# Finding the biaxial strain in its plane that gives ZrSe3 (single layer) a set film height

We look for the biaxial strain in its plane that brings the film height of ZrSe3 (single layer) to 6.158 Å, to within 0.005 Å, with PET-MAD-S 1.6 calculations run in UPET. Only -0.8, 0, +0.8 and +1.6 % are available as settings for the runs.

The run at 0 % comes first and returns 6.227 Å.
The value exceeds the target. To find the direction, a second run is made at +1.6 %. It gives 6.161 Å.
That meets the target 6.158 Å within the tolerance. Search complete after two runs.